Here's the question: at which strain along [001] under uniaxial stress does the mean nearest-neighbour distance of Al4SbAs2P (Pm) reach 2.460 Å, to within 0.001 Å? We answer it with MACE-MPA-0 calculations in MACE. Here the choice is fixed in advance: a run is possible at 0, +0.8, +1.6 and +2.4 % and at no other setting.

First we try 0 %, which gives 2.453 Å. So far the result is too low. We know that stretching a crystal usually moves its atoms apart. That points us to +1.6 %, which comes out at 2.459 Å. Here the result is inside the tolerance, and the search is done after two runs.